Finding the pressure that gives BaSi2 (P6/mmm) a desired maximum zone-centre phonon frequency without LO shift

The question here is at which pressure the maximum zone-centre phonon frequency without LO shift of BaSi2 (P6/mmm) reaches 454 cm⁻¹, within 1 cm⁻¹. Calculations with PBEsol in the unnamed code are used to answer it. Calculations are available only at the following settings: 0, 0.5, 1, 1.5 and 2 GPa.

The search opens with a run at 1 GPa, which gives 449 cm⁻¹. The value is too low, and the direction to move is not yet known, so a second run follows at 2 GPa. It yields 458 cm⁻¹. Drawing a straight line through the two most recent results, the target lies at roughly 1.56 GPa. At the nearest setting, 1.5 GPa, the result is 454 cm⁻¹. With that, the target is met within the tolerance, and the search ends.

For reference, all of the runs discussed so far are collected in the following table in the order in which they were made.

| pressure (GPa) | max. phonon at Γ, no LO shift (cm⁻¹) |
|---|---|
| 1 | 449 |
| 2 | 458 |
| 1.5 | 454 |